Our task is to locate the biaxial strain in the (10-10) plane that brings the volume per atom of Mg4ZnO5 (R-3m) to 9.25 Å³, within 0.04 Å³, by means of rigid-ion Morse calculations in LAMMPS 22 Jul 2025. Calculations are available only at the following settings: -3, -1.5, 0, +1.5 and +3 %.

The first run, at +1.5 %, gives 9.62 Å³. Because stretching a crystal usually gives it more volume, a result that is too high tells us on which side of the current setting to look. The next run uses −1.5 % and yields 9.24 Å³. This agrees with the target within the tolerance, and the search concludes. Interpolated between the runs, the setting for exactly 9.25 Å³ is about −1.42 %.